### On the pressure required for a target volume per atom in Al3In3As4N2 (P3m1)

At which pressure the volume per atom of Al3In3As4N2 (P3m1) reaches 20.715 Å³, within 0.020 Å³, is determined below by a series of PBEsol calculations in VASP 6.6.1. The available runs are restricted to the settings 0, 0.5, 1 and 1.5 GPa.

The initial run is made at 0 GPa and gives 20.846 Å³. The last value was too high. Because pressure lowers the volume per atom, the search continued at 0.5 GPa, where the value is 20.710 Å³. This meets the target within the tolerance, and the search is concluded.